Searching among crystals that contain tin for a prescribed minimum direct gap

Calculations with r2SCAN in VASP 6.6.1 are performed on one candidate at a time to find which of 11 crystals that contain tin has a minimum direct gap of 4.46 eV, within 0.10 eV.

Values of the mean nearest-neighbour distance are available from earlier calculations for all candidates and are collected in the table below.

| candidate | structure | mean nearest-neighbour distance (Å) |
|---|---|---|
| CsSnI3 | Cmcm | 3.34 |
| LiSnN | P6_3mc | 2.20 |
| Si4Ge5Sn | I-4m2 | 2.44 |
| ZrGe2SnO6 | Fm-3m | 2.19 |
| Li2WSnO6 | R3 | 1.94 |
| ZnCdCu4Sn2S8 | C2 | 2.33 |
| MgSc2SnO6 | Imm2 | 2.02 |
| Cd2SnPb2Se5 | R3m | 2.96 |
| Si3SnO8 | Immm | 1.80 |
| BaSrTiSnO6 | Pmmm | 2.15 |
| SrMoSnO6 | P312 | 2.01 |

Earlier results indicate that, within crystals that contain tin, the minimum direct gap mostly falls as the mean nearest-neighbour distance rises: those with a larger mean nearest-neighbour distance have a smaller minimum direct gap. The search was directed on this basis. Calculation of LiSnN as the first candidate yields 2.08 eV. This result is too low, so a crystal with a smaller mean nearest-neighbour distance is taken next: Si3SnO8, with a mean nearest-neighbour distance of 1.80 Å. It gives 4.52 eV. The target of 4.46 eV is reached within the tolerance, and the search was completed after two runs with this crystal.